## Searching crystals that contain tellurium for the desired formation energy

Among 13 crystals that contain tellurium, the one with a formation energy of -0.859 eV/atom, within 0.040 eV/atom, was sought by calculating one candidate after another with PET-MAD-S 1.6 in UPET.

For every candidate, the table below gives the mean atomic mass, which was known beforehand.

| candidate | mean atomic mass (u) |
|---|---|
| Mg5TeSe2S2 (I4mm) | 47 |
| BaAl4PbTe8 (P422) | 105 |
| MgAg2GeTe4 (I-4) | 103 |
| BiSbTe3 (Cc) | 143 |
| KAsTe2 (P4/mbm) | 92 |
| ZnAu2GeTe2Se2 (P1) | 118 |
| Zn5Te2S3 (R3m) | 68 |
| Hg4Pb2Te3S3 (P3m1) | 141 |
| MgCdTe2 (P-4m2) | 98 |
| TiCu2HgTe4 (I-42m) | 111 |
| PdTe (NiAs type) | 117 |
| Mg3Cd3TeSe2S3 (P31m) | 66 |
| GeSn4Te4Se (R3m) | 114 |

Since earlier results for crystals that contain tellurium mostly pair a higher mean atomic mass with a higher formation energy, candidates were chosen with this in mind.

The first candidate is Hg4Pb2Te3S3, whose formation energy comes out as -0.269 eV/atom. Being too high, the result leads to MgCdTe2, a candidate with a lower mean atomic mass of 98 u. Its calculation gives -0.838 eV/atom. The value is close enough to -0.859 eV/atom to identify this crystal as the one sought, after two runs.